**Worked example: a target Debye temperature among crystals of space group P-4m2**

Task: search 11 crystals of space group P-4m2 for a Debye temperature of 465.1 K within 10.0 K, running MACE-MPA-0 in MACE 0.3.16 for one candidate at a time. From earlier calculations, the candidates have the following values of mean nearest-neighbour distance.

| candidate | mean nearest-neighbour distance (Å) |
|---|---|
| Ga3CuP2S2 | 2.35 |
| Si3Sn | 2.46 |
| Si3Pb | 2.47 |
| Si3Ge | 2.38 |
| V2CoNiSi2 | 2.34 |
| InAlSb2 | 2.74 |
| VAlN2 | 1.91 |
| TlCuSe2 | 2.52 |
| Nb2Co3Pt3 | 2.69 |
| CdSnAs2 | 2.68 |
| Al2AsP | 2.41 |

Guide: in earlier results for crystals of space group P-4m2, the Debye temperature is mostly lower where the mean nearest-neighbour distance is larger.

The search begins with Si3Sn, giving 347.7 K.

To bring the value up, we choose a smaller mean nearest-neighbour distance. V2CoNiSi2 has 2.34 Å and gives 496.9 K.

By a straight line through the last two points, the target needs a mean nearest-neighbour distance near 2.37 Å. Si3Ge, with 2.38 Å, is closest among the rest and yields 460.5 K.

This crystal meets the tolerance and ends the search.